We search among 8 crystals of three elements for one with an elastic constant C44 of 23.95 GPa within 1.00 GPa, computing one candidate after the other with GFN1-xTB in tblite. Earlier calculations give the mean nearest-neighbour distance of each candidate, as the following table lists.

```
candidate  structure  mean nearest-neighbour distance (Å)
Ga6As5N         P3m1                               2.3779
CuAg3Br4        R-3m                               2.8472
Al3GaP4        P-43m                               2.4065
AlGa2As3        P3m1                               2.4563
HfW3S8         P-6m2                               2.4462
GaIn6P7          R3m                               2.5447
ZnPb6Se7        R-3m                               2.9236
Si5PbN8        F-43m                               1.9040
```

To choose candidates, we use a trend from earlier results: among crystals of three elements, a larger mean nearest-neighbour distance mostly comes with a lower elastic constant C44. First we compute ZnPb6Se7 and find an elastic constant C44 of 12.77 GPa. Too low, so we turn to a smaller mean nearest-neighbour distance and pick CuAg3Br4 (2.8472 Å). The result is 17.95 GPa. The value lies below the target, so the next candidate has a smaller mean nearest-neighbour distance: GaIn6P7 at 2.5447 Å, giving 23.74 GPa. This meets the target 23.95 GPa, so this crystal is the one we look for. The search ends after three runs.